### Tuning the mean nearest-neighbour distance of Te (Pm-3m) through the biaxial strain in the (001) plane

In this section I look for the biaxial strain in the (001) plane that brings the mean nearest-neighbour distance of Te (Pm-3m) to 3.118 Å, within 0.006 Å, with calculations done in Quantum ESPRESSO at the PBE level. Only the settings -3.6, -2.4, -1.2 and 0 % were available for the runs.

The search begins at 0 %, where the result is 3.199 Å.

Physics gives a clear hint here: stretching a crystal usually moves its atoms apart. With the value too high, the next setting to try was -2.4 %, and it produced 3.122 Å.

This meets the target of 3.118 Å within the tolerance, which brought the search to an end.